Let's search 9 crystals that contain zinc for one whose minimum direct gap comes to 1.345 eV, within 0.090 eV, calculating one candidate at a time with HSE03 in VASP. For the structures, we used ones already relaxed with r2SCAN, a separate method from the one used here.

For every candidate, we already know the mean atomic mass, listed here:

| candidate | structure | mean atomic mass (u) |
|---|---|---|
| ZnCdTe2 | R3m | 108 |
| Zn4TeSe2S | Cm | 72 |
| ZnSe | zinc blende | 72 |
| ZnAlInO4 | Imma | 39 |
| MgZnO2 | R3m | 30 |
| ZnCdO2 | Pmn2_1 | 52 |
| ZnCdTe2 | Pmn2_1 | 108 |
| ZnSe | wurtzite | 72 |
| CsZnF3 | cubic perovskite | 51 |

Earlier results for crystals that contain zinc show that those with a higher mean atomic mass mostly have a smaller minimum direct gap, so we use that to choose.

We start with MgZnO2, whose minimum direct gap comes out as 2.936 eV. The value is too high. A crystal with a higher mean atomic mass is taken next, ZnCdO2 (52 u), and gives 1.373 eV. Here we have it: this crystal is the one we wanted.